The aim is to find the strain along [001] under uniaxial stress at which the minimum direct gap of SiGe5N8 (Pm) equals 2.544 eV to within 0.007 eV. I use PBE+D2 calculations carried out with Quantum ESPRESSO 7.5. Before these calculations, I relaxed the crystal structures with a different method, r2SCAN. The settings available to me were -0.75, 0, +0.75 and +1.5 %, and I have no results in between.

At 0 %, the first calculation yields 2.584 eV. Since the result is too high and one run does not indicate the direction, I add a run at +0.75 %, which gives 2.539 eV.

With 2.539 eV at +0.75 %, the target of 2.544 eV is reached after two runs. By interpolation between the runs, a value of exactly 2.544 eV corresponds to roughly +0.667 %.